## Determination of the thickness of a film with (100) faces that yields a prescribed work function in Zr3Ga2 (P4/mbm)

For Zr3Ga2 (P4/mbm), the thickness of a film with (100) faces giving a work function of 4.050 eV within 0.008 eV is searched for, using LDA as implemented in VASP 6.6.1. The crystal structures had previously been relaxed with PBEsol. The settings considered here are restricted to 3.6, 7.3, 10.9 and 14.5 Å.

Starting at 10.9 Å, the calculation gives 3.921 eV. Since the value is too low and the direction of change is not yet known, a second calculation is carried out at 14.5 Å, yielding 3.904 eV. Since the value departed from the target, the direction is reversed and 7.3 Å is examined, giving 3.955 eV. The last step went in the right direction but not far enough, so 3.6 Å is tried next. It gives 4.054 eV. With this value, the target of 4.050 eV is met within the tolerance, so the search was ended after four runs.